The question is simple: for which share of Ca replaced by Mg does the lattice parameter b of Ca3WO6 (P2_1/c) come to 5.521 Å, within a margin of 0.030 Å? Calculations with MACE-MPA-0 in MACE supply the answer. The choice is limited, as the calculations can be carried out only at 0, 33.3, 66.7, 83.3 and 100 %.

We begin at 33.3 %, which yields 5.633 Å. Too high, then. Since one result says nothing about the direction of change, a further run follows at 66.7 %, producing 5.512 Å. Close enough to the target of 5.521 Å, that result ends the search.